# Finding the strain along [010] under uniaxial stress that gives BaSbCl (Cc) a chosen minimum direct gap

For BaSbCl (Cc), the aim is a minimum direct gap of 0.933 eV, within 0.003 eV. The strain along [010] under uniaxial stress is varied, and each setting is calculated with GLLB-SC in GPAW 26.7.0. The atomic positions and cell shapes had been optimised with PBE in advance. No settings other than 0, +0.5, +1 and +1.5 % can be run.

Starting at 0 %, the calculation returns 0.924 eV.

The opening run, at an outermost setting, returned a value below the target. All remaining candidates lie on one side of it. The search continues with +0.5 %, which gives 0.933 eV. This result is within the tolerance. No further run is needed.